## Selection from crystals that contain bromine by transverse speed of sound

The transverse speed of sound was to come to 3.48 km/s, within 0.06 km/s, for one of 12 crystals that contain bromine. The candidates were calculated singly with PBE in VASP.

The candidates, with their volume per atom from earlier calculations, were as follows.

| candidate | structure | volume per atom (Å³) |
|---|---|---|
| CuAg3Br4 | P-43m | 29.2 |
| Cs4I3Br | Im-3m | 49.0 |
| NaScPBr | R3m | 23.8 |
| Ti2PBr | P-6m2 | 17.1 |
| Na3LiBr3Cl | R3m | 31.9 |
| CsCdIBr2 | P4/mmm | 38.4 |
| Cs2Ca2BrCl5 | I4/mmm | 33.6 |
| CsTlBr2 | P-3m1 | 44.3 |
| Rb2Na2PBr | P4mm | 34.0 |
| CsRbBr2 | R-3m | 46.8 |
| Cu4Br3Cl | Pm-3m | 19.1 |
| LiBr | rock salt | 20.9 |

The candidates were ordered using earlier results for crystals that contain bromine: in those, a larger volume per atom mostly meant a lower transverse speed of sound.

The first candidate was Cs2Ca2BrCl5, with a transverse speed of sound of 2.08 km/s.

The value was below the target. A smaller volume per atom was needed, and Ti2PBr, at 17.1 Å³, gave 3.46 km/s.

The crystal sought had been found, after two runs.